The question addressed here is at which biaxial strain in the (001) plane the density of Ba2TiTaO6 (P4/mmm) equals 7.30 g/cm³ to within 0.01 g/cm³. Calculations with MACE-MPA-0 in MACE are used to answer it. The available runs are restricted to the settings -2.25, -1.5, -0.75 and 0 %.

A first calculation at 0 % gives 7.21 g/cm³. It is known that stretching a crystal usually lowers its density. With the present value too low, the appropriate next setting is -0.75 %, and it gives 7.26 g/cm³. A straight line through the last two runs reaches the target at about -1.35 %. The nearest available setting is -1.5 %, which gives 7.32 g/cm³. Neither -1.5 % nor -0.75 %, which are neighbours among the available settings, gives a result within the tolerance, although the target of 7.30 g/cm³ lies between them. The nearest is -1.5 % with 7.32 g/cm³. Interpolating linearly, the target would be reached at about -1.25 %.